## Searching crystals of space group P6_3mc for a target maximum zone-centre phonon frequency without LO shift

The question is which of 15 crystals of space group P6_3mc has a maximum zone-centre phonon frequency without LO shift of 287 cm⁻¹, to within 30 cm⁻¹. We answer it with PBE calculations in VASP 6.6.1, one candidate at a time. Earlier calculations report the volume per atom of all candidates, and the table below summarises these values.

```json
[
  {"candidate": "Cd3Te2Se", "volume per atom (Å³)": 34.1},
  {"candidate": "TiSiC2", "volume per atom (Å³)": 11.8},
  {"candidate": "ScGa2N3", "volume per atom (Å³)": 12.7},
  {"candidate": "TiSi2C3", "volume per atom (Å³)": 11.4},
  {"candidate": "MgHgSe2", "volume per atom (Å³)": 28.8},
  {"candidate": "Si2GeC3", "volume per atom (Å³)": 11.0},
  {"candidate": "NaSnP", "volume per atom (Å³)": 26.1},
  {"candidate": "MgBeSe2", "volume per atom (Å³)": 22.0},
  {"candidate": "GeSiC2", "volume per atom (Å³)": 11.3},
  {"candidate": "HfGeO4", "volume per atom (Å³)": 25.7},
  {"candidate": "PH4F", "volume per atom (Å³)": 16.2},
  {"candidate": "SnC", "volume per atom (Å³)": 16.4},
  {"candidate": "HfSi2C3", "volume per atom (Å³)": 12.3},
  {"candidate": "VGaC2", "volume per atom (Å³)": 12.3},
  {"candidate": "ZrSi2C3", "volume per atom (Å³)": 12.4}
]
```

Earlier results for crystals of space group P6_3mc show that those with a larger volume per atom mostly have a lower maximum zone-centre phonon frequency without LO shift, and this trend guides the choice among the candidates. The search begins with VGaC2, which yields 850 cm⁻¹. This is too high, so we turn to a crystal with a larger volume per atom: MgBeSe2, with 22.0 Å³, gives 534 cm⁻¹. The straight line through the last two results meets the target at a volume per atom of about 29.6 Å³, so MgHgSe2, with 28.8 Å³, comes next. It gives 290 cm⁻¹. The result identifies this crystal as the one sought.